We had 12 crystals of three elements and wanted one with a transverse speed of sound of 3.16 km/s, give or take 0.10 km/s. Each candidate took its own MACE-MPA-0 calculation in MACE 0.3.16, one after the other.

This was the mean atomic mass we already knew for each candidate:

<table>
<tr><th>candidate</th><th>mean atomic mass (u)</th></tr>
<tr><td>Mg2AgAu (P4/mmm)</td><td>88</td></tr>
<tr><td>Ga6PN5 (P31m)</td><td>43</td></tr>
<tr><td>ZnSnAs2 (I-42d)</td><td>83</td></tr>
<tr><td>HfTi2N3 (P2/m)</td><td>53</td></tr>
<tr><td>Ag5PdSn2 (Pmm2)</td><td>110</td></tr>
<tr><td>MnAl2Ni3 (I4/mmm)</td><td>47</td></tr>
<tr><td>Fe2CoPt (Pmmm)</td><td>91</td></tr>
<tr><td>MgScAu6 (P-3m1)</td><td>156</td></tr>
<tr><td>TaAlN2 (P-3m1)</td><td>59</td></tr>
<tr><td>Cr2AlB (P6_3/mmc)</td><td>35</td></tr>
<tr><td>NbSi6C7 (R3m)</td><td>25</td></tr>
<tr><td>NbAlFe2 (Heusler)</td><td>58</td></tr>
</table>

We relied on a trend from earlier results for crystals of three elements: a higher mean atomic mass mostly came with a lower transverse speed of sound.

1. The search began with Ag5PdSn2, at 1.42 km/s.
2. To bring the value up, the next pick had a lower mean atomic mass. It was TaAlN2, whose mean atomic mass was 59 u, and the result was 3.88 km/s.
3. A straight line through the last two results put the target at a mean atomic mass of about 74 u. Of the crystals left, ZnSnAs2 came nearest, with 83 u, and it gave 2.17 km/s.

So this is where the search ended. From the results so far and the rule we followed, the crystal we wanted should have had a mean atomic mass between 59 u and 83 u, but none of the untried candidates fell in that range. The closest we got was TaAlN2, at 3.88 km/s, and that was after three runs.